## Finding the biaxial strain in the (0001) plane that gives Ga3AlN4 (P3m1) a chosen minimum direct gap

At which biaxial strain in the (0001) plane does the minimum direct gap of Ga3AlN4 (P3m1) reach 3.804 eV within 0.007 eV? Determined by calculations with G0W0@PBEsol in VASP 6.6.1. Prior structure relaxation: LDA. Runs are possible only at -0.5, 0, +0.5 and +1 %.

The first run, at -0.5 %, gives 3.844 eV. The first run used the extreme setting, and its value was too high, so only settings on one side remain. Next is +0.5 %, giving 3.783 eV. By a straight line through the last two runs, the target lies at about +0.16 %. Run at 0 %, the nearest available: 3.817 eV. The target 3.804 eV lies between the results for 0 % and +0.5 %, yet both miss the tolerance. The nearest is 0 %, at 3.817 eV. Interpolating linearly gives roughly +0.19 %.